Target: an elastic constant C33 of 156 GPa for GaBAs2 (P-4m2), within 3 GPa. The setting to vary is the biaxial strain in the (001) plane. All runs use PBEsol in Quantum ESPRESSO 7.5. Only -2.4, -1.2, 0, +1.2 and +2.4 % can be used. Other settings are not available for runs.

The opening run uses 0 %. It yields 181 GPa.

The value is above the target. One run does not show which way to go. So a second run is made at +2.4 %, giving 156 GPa.

That is close enough to 156 GPa. No further runs are needed.